At which biaxial strain in the (0001) plane does the band gap of SnPb2I6 (P3m1) reach 1.736 eV, within 0.020 eV? We answer this with LDA calculations in GPAW. These calculations start from structures that had already been relaxed with rev-vdW-DF2. The settings available for the runs are 0, +1.5, +3 and +4.5 %, and no others.

At +1.5 %, the first result is 1.821 eV.
That is too high. One run does not show which way to go, so a second run follows at +3 %. It gives 1.793 eV.
This moved in the right direction, though not far enough. The next run is further on, at +4.5 %, and gives 1.698 eV.
The target of 1.736 eV lies between the results for +3 % and +4.5 %, which are neighbouring settings, but neither result is within the tolerance. The closest is +4.5 %, with 1.698 eV. A straight line between the two results reaches the target at about +3.9 %.

All runs so far are collected in the following table, in chronological order.

| strain (%) | band gap (eV) |
|---|---|
| 1.5 | 1.821 |
| 3 | 1.793 |
| 4.5 | 1.698 |